### Finding the biaxial strain in the (110) plane that gives ScNbSn4 (I422) a target volume per atom

We want to find the biaxial strain in the (110) plane at which ScNbSn4 (I422) has a volume per atom of 23.47 Å³, give or take 0.05 Å³. The runs use MACE-MPA-0 in MACE. Calculations are possible at -1.5, -0.75, 0, +0.75 and +1.5 %, and at no other settings.

At 0 %, the first calculation comes out at 23.72 Å³.

Running -0.75 % next gives 23.49 Å³. This setting was chosen because the value was too high and stretching a crystal usually gives it more volume.

Since the value is within the tolerance, the workflow stops at this point.